Search over the pressure for a target longitudinal speed of sound of CsBr (CsCl type)

Calculations with PBEsol in VASP 6.6.1 were used to establish the pressure at which CsBr (CsCl type) attained a longitudinal speed of sound of 3.74 km/s, with a tolerance of 0.06 km/s. The grid of settings comprised 0, 2, 4 and 8 GPa only.

At 0 GPa, the initial calculation yielded 2.49 km/s.

Since the result from the extreme setting used first was too low, all remaining candidates lay on one side of it. The run with 2 GPa followed and yielded 2.97 km/s.

From the last two points, a linear estimate put the target at roughly 5.2 GPa. The closest setting, 4 GPa, was used next and gave 3.28 km/s.

A straight line through the last two runs reached the target at about 7.0 GPa. The nearest available setting was 8 GPa, which gave 3.74 km/s.

With this result inside the tolerance, the search ended.